### Dependence of the volume per atom of Ta2N (P-31m) on the strain along [1-100] under uniaxial stress

At what strain along [1-100] under uniaxial stress does the volume per atom of Ta2N (P-31m) come to 13.24 Å³, within 0.01 Å³? To find out, calculations were run with HSE12 in the unnamed code. Calculations are available only at the settings -2.4, -1.2, 0, +1.2 and +2.4 %.

A first calculation at -2.4 % gives a value of 13.03 Å³. At this stage the value was too low. It is known that stretching a crystal usually gives it more volume. The search therefore turned to 0 %, and the result was 13.16 Å³. The last two results, joined by a straight line, point to about +1.5 %. Since the nearest available setting is +1.2 %, the next run is made there. It gives 13.23 Å³. This is close enough to the target of 13.24 Å³, and the search stops.

The table below lists all runs described above, in the order in which they were carried out.

\begin{tabular}{lr}
\hline
strain (\%) & volume per atom (Å³) \\
\hline
-2.4 & 13.03 \\
0 & 13.16 \\
1.2 & 13.23 \\
\hline
\end{tabular}